Searching among crystals that contain platinum for a target density of states near the Fermi level

Among 12 crystals that contain platinum, we look for a density of states near the Fermi level of 0.467 states/eV per atom, within 0.010 states/eV per atom. The density of states near the Fermi level of each candidate is calculated in turn, with r2SCAN in GPAW 26.7.0. Keep in mind that the structures were not relaxed with the same method: the relaxation was done with rev-vdW-DF2.

We do know one thing in advance: the mean atomic mass of each candidate, listed below.

```
candidate,structure,mean atomic mass (u)
PtTe,R-3m,161
PtTeSe,P-3m1,134
PtTeSe,P3m1,134
VPt2Se3S3,P3m1,86
PtSnPbC,P3m1,133
Pt2Se3S,Pm,110
TaPtTe2Se2,P3m1,132
PtSnTe4,P2/m,137
TiPtSe4,P-3m1,93
VPtSnSe6,P3m1,93
PtMoTe4,P-6m2,134
PtTe2,CdI2 type,150
```

Earlier results for crystals that contain platinum suggest a trend: a higher mean atomic mass usually comes with a higher density of states near the Fermi level. The choice of candidates follows this trend.

The first candidate is PtTeSe (P3m1), and its density of states near the Fermi level comes out as 0.299 states/eV per atom. Too low. We therefore choose PtTe, with a higher mean atomic mass of 161 u, and obtain 0.461 states/eV per atom. This crystal meets the target of 0.467 states/eV per atom within the tolerance, so it is the one we were looking for. The search took two runs.